# Selecting, from crystals that contain mercury, a crystal of given mean nearest-neighbour distance

The question considered here is which of 9 crystals that contain mercury reaches a mean nearest-neighbour distance of 1.95 Å to within 0.02 Å. Calculations in VASP with PBEsol address it, candidate by candidate. The table below gives the mean atomic mass of the candidates, known before the search begins.

```
candidate    structure  mean atomic mass (u)
Ga2HgS4           Aem2                 66.90
ZnCd2HgSe4       P-4m2                100.83
ZnCd2Hg2Te5        R3m                132.94
Mg2CdHg3Te6         C2                127.37
Mg3HgTe4         P-43m                 97.99
Sr2Ga2HgO6        R-3m                 55.57
CuAgHgSnSe4        I-4                100.83
InHg2           I4/mmm                172.00
AlAuHg2S4        I-42m                 94.17
```

Earlier results for crystals that contain mercury show that those with a higher mean atomic mass mostly also have a larger mean nearest-neighbour distance. This tendency guides the choice of candidates here.

As the first candidate, CuAgHgSnSe4 is calculated, yielding a mean nearest-neighbour distance of 2.48 Å.

The result is above the target, which points to a crystal with a lower mean atomic mass. For Sr2Ga2HgO6, with a mean atomic mass of 55.57 u, the value obtained is 1.95 Å.

This crystal is therefore the one that was sought, and the search ends after two runs.